### Selecting one of the crystals that contain gallium by its elastic constant C33

The problem is to find which of 14 crystals that contain gallium has an elastic constant C33 of 155 GPa, within 10 GPa. The elastic constant C33 is calculated with PET-OMat-S in UPET, for one candidate at a time.

Earlier work has established the formation energy of all candidates. The values are as follows.

```
candidate  structure  formation energy (eV/atom)
YTiGa         P4/nmm                     -0.4308
Ga3InSb4         R3m                     -0.1186
Y2GaN3        I4/mmm                     -1.0782
AlGa2P2N       I-4m2                     -0.3443
AlGa2SbP2      I-4m2                     -0.3378
Ta2GaFe3    P6_3/mmc                     -0.2703
AlGa2P3         P3m1                     -0.4914
AlGa5As6          R3                     -0.3511
GaAlP2          P3m1                     -0.5197
Al2GaN3       I4/mmm                     -0.8427
GaInBiP          R3m                     -0.0915
AlGa2PN2       I-4m2                     -0.5836
Ga2BP3         I-4m2                     -0.2264
Sc4GaN5         I4/m                     -1.5497
```

Among crystals that contain gallium, a higher formation energy has mostly gone together with a lower elastic constant C33 in earlier results. We use this tendency to choose among the candidates.

For GaInBiP, the first candidate, the elastic constant C33 is found to be 91 GPa. This is too low, so a crystal with a lower formation energy is taken next: AlGa5As6, with a formation energy of -0.3511 eV/atom. It gives 135 GPa. Joining the last two results by a straight line, we expect the target at a formation energy of roughly -0.4691 eV/atom. Among the candidates left, AlGa2P3 (-0.4914 eV/atom) is nearest, and its result is 161 GPa. This meets the requirement, and the search is complete after three runs.